# Finding the biaxial strain in the (0001) plane that gives Ti6CrAlC4 (P-6m2) a chosen volume per atom

The aim is to find the biaxial strain in the (0001) plane at which Ti6CrAlC4 (P-6m2) has a volume per atom of 12.413 Å³, within 0.010 Å³. The runs use PBE in Quantum ESPRESSO 7.5. The possible settings are -0.5, 0, +0.5 and +1 %. Values between them were not calculated.

The first run is made at 0 %. The result is 12.507 Å³. So far the value was too high. The search moved to -0.5 % because stretching a crystal usually gives it more volume. This run gave 12.419 Å³. The result lies within the tolerance. No further runs were needed.